It is asked at which share of Pb replaced by Ba the density of Zr2TiPb3O9 (P3m1) reaches 7.76 g/cm³, within 0.09 g/cm³. The question is answered by calculations with PBE in GPAW 26.7.0. The settings open to calculation are restricted to 0, 33.3, 66.7 and 100 %.

At 100 %, the first run yields 6.06 g/cm³. The first run was made at the outermost setting available, and the value it gave lies below the target. Only settings on one side therefore remain, and the next run is made at 33.3 %, which gives 7.24 g/cm³.

A straight line drawn through the last two points meets the target at about 4 %. The next run is carried out at the nearest available setting, 0 %, with the result 7.76 g/cm³. With this result the target of 7.76 g/cm³ is reached within the tolerance, and the search is ended.